We searched 13 crystals of space group I4/mmm for a density of 8.54 g/cm³ within 0.60 g/cm³, running HISS in the unnamed plane-wave code on one candidate at a time. For guidance, the mean atomic mass was already available for every candidate, as listed.

```json
[
  {"candidate": "AuPt2", "mean atomic mass (u)": 195.71},
  {"candidate": "WGe2", "mean atomic mass (u)": 109.70},
  {"candidate": "Fe2NiPt5", "mean atomic mass (u)": 143.22},
  {"candidate": "ZrPt8", "mean atomic mass (u)": 183.54},
  {"candidate": "Zr3Ag", "mean atomic mass (u)": 95.39},
  {"candidate": "LiAu8", "mean atomic mass (u)": 175.86},
  {"candidate": "Sc2Ga4FeGe2", "mean atomic mass (u)": 63.32},
  {"candidate": "Ti3C2N", "mean atomic mass (u)": 30.27},
  {"candidate": "Sr2SiO4", "mean atomic mass (u)": 38.19},
  {"candidate": "ZrNb2CN2", "mean atomic mass (u)": 52.84},
  {"candidate": "CuPt2", "mean atomic mass (u)": 151.24},
  {"candidate": "NbGe2", "mean atomic mass (u)": 79.39},
  {"candidate": "AgPt2", "mean atomic mass (u)": 166.01}
]
```

The choice was guided by earlier results for crystals of space group I4/mmm: a higher mean atomic mass mostly went with a higher density.

The search began with AuPt2, at 20.55 g/cm³. To bring the value down, we picked Sc2Ga4FeGe2, with a lower mean atomic mass of 63.32 u, and obtained 6.26 g/cm³. A linear estimate from the last two results gave a mean atomic mass of about 84.44 u. The closest remaining candidate was NbGe2 (79.39 u), which gave 8.31 g/cm³. It met the target of 8.54 g/cm³, so no further crystals were examined.